The task is to find the biaxial strain in the (111) plane at which YFe2 (cubic Laves) has a density of states near the Fermi level of 0.959 states/eV per atom. A deviation of 0.008 states/eV per atom is allowed. Each run is a calculation with PBE, done in GPAW. The allowed settings are -4.5, -3, -1.5 and 0 %. We cannot run a calculation at any other setting.

We start at 0 %. The result is 1.064 states/eV per atom. Step 2. The value from the first run is too high. That run used an end setting, so all remaining settings lie on one side of it. We take -1.5 % next. The result is 1.025 states/eV per atom. Draw a straight line through the last two results. It meets the target near -4.0 %. We run at -4.5 %, the closest setting. The result is 0.937 states/eV per atom. The results at -4.5 % and -1.5 % lie on either side of the target. We try -3 %, which lies between them. The result is 0.978 states/eV per atom. Compare the neighbouring settings -4.5 % and -3 %. One result lies above 0.959 states/eV per atom and one below. Neither is within the tolerance, so no setting fits. The nearer result belongs to -3 %: 0.978 states/eV per atom. A straight line between them meets the target at about -3.7 %.

All runs so far are collected in the following table, in order.

| strain (%) | DOS within 0.2 eV of the Fermi level (states/eV per atom) |
|---|---|
| 0 | 1.064 |
| -1.5 | 1.025 |
| -4.5 | 0.937 |
| -3 | 0.978 |